To find the biaxial strain in the (111) plane at which ZnCd3O4 (P-43m) attains an in-plane stress of -0.698 GPa, within 0.100 GPa, we performed a series of PBE calculations with VASP. Since runs are possible only at -1, -0.5, +0.5 and +1 %, the answer is restricted to these values.

At +1 %, the initial run gives 1.449 GPa. It is known that more stretching needs more tensile stress. As the current result was too high, this pointed to +0.5 % as the next setting, and the run there gave 0.721 GPa. The straight line defined by the last two results crosses the target at approximately -0.47 %, so the next run was made at -0.5 %, the nearest available setting. It yields -0.719 GPa. This value lies within the tolerance, so the search was complete after three runs.